At which biaxial strain in the (110) plane does the in-plane stress of AgGaS2 (I-42d) come to -3.0 GPa, within 0.3 GPa? The search answers this with HSE06 calculations in the unnamed code. Calculations are available only at -3, -1.5, +1.5 and +3 %.

Run 1 is at +1.5 % and gives 1.6 GPa.

A result that is too high calls for a change of setting. The change is chosen because more stretching needs more tensile stress. -1.5 % is taken next. It yields -1.6 GPa.

The straight line through the last two points gives -2.8 %. The nearest possible setting is -3 %. There the value is -3.2 GPa.

This is within the tolerance. The search ends here.

The runs described above are listed below in the order in which they were made.

```json
[
  {"strain (%)": 1.5, "in-plane stress (GPa)": 1.6},
  {"strain (%)": -1.5, "in-plane stress (GPa)": -1.6},
  {"strain (%)": -3, "in-plane stress (GPa)": -3.2}
]
```